Target ionisation energy across films that contain tellurium

Target: an ionisation energy of 4.998 eV, within 0.060 eV. Candidates: 13 films that contain tellurium. Method: r2SCAN in VASP 6.6.1, one candidate per run. All calculations use structures previously relaxed with PBE. From earlier calculations, the candidates have the following band gaps:

```
candidate             crystal structure                     film  band gap (eV)
CdTe(10-10)                    wurtzite                   16.2 Å          1.481
RuTeSe(100)                      Pmn2_1                    9.8 Å          0.196
Cd3TeSeS(100)                      Imm2                    8.9 Å          1.525
ZnTe(110)                   zinc blende                   19.7 Å          1.921
MgTe(10-10)                      P6_3mc                   12.0 Å          2.428
PbTe(110)                     rock salt                   18.6 Å          1.068
MgCd2Te3(11-20)                    P3m1                    9.3 Å          2.149
Cs2TeCl6(111)                     Fm-3m                    6.2 Å          3.107
Y2Te2O(11-20)                     P-6m2                    8.0 Å          1.198
Pb5TeS4(010)                       C2/m                    6.5 Å          0.373
Sr3Cd3Ge3Te8Se4(100)                  –  13 Å, Se at the surface          0.970
Zn2Hg3Te4Se(010)                     Cm                    9.0 Å          1.173
Bi2TeO2(101)                     I4/mmm                    7.7 Å          1.170
```

Within films that contain tellurium, earlier results indicate that the ionisation energy is mostly higher where the band gap is larger. This guides which candidate comes next. The first run, on Sr3Cd3Ge3Te8Se4(100), yields 5.641 eV. This is too high, so the next candidate has a smaller band gap: RuTeSe(100), at 0.196 eV. It gives 5.035 eV. That matches the target of 4.998 eV, so this is the crystal sought. The search ends after two runs.